The task is to find which of 10 crystals of four elements has an effective electron mass of 0.18 mₑ, within 0.02 mₑ. The effective electron mass is calculated for one candidate at a time with PBEsol in VASP. Earlier calculations provide the band gap for every candidate, as given in the following table.

```
candidate,structure,band gap (eV)
LiTaSiO5,C2/c,3.789
MgZnSn2O6,Cm,1.536
Ba2TaBiS6,Fm-3m,0.951
HfSi4GeN8,P1,2.411
Al8Sb4AsP3,I-4m2,0.541
Y2ScAl2N5,R3m,2.156
Zn3CdHgSe5,Imm2,0.424
TaNbAs2O10,Pm,0.655
Cs2SnBr3Cl3,R-3m,1.704
Sc2AlGa2N5,C2/m,1.179
```

Earlier results for crystals of four elements show that those with a larger band gap mostly have a larger effective electron mass. This trend guides the choice of candidates here.

1. The first calculation, for Ba2TaBiS6, yielded 0.59 mₑ.
2. As the value is too high, the search moved to a smaller band gap, choosing Zn3CdHgSe5 (0.424 eV). The calculation gave 0.05 mₑ.
3. Drawing a straight line through the previous two results pointed to a band gap of about 0.551 eV. Among those left, Al8Sb4AsP3 (0.541 eV) was closest. Its result was 0.18 mₑ.

The result matches the target of 0.18 mₑ, so this is the crystal that was looked for. The search took three runs.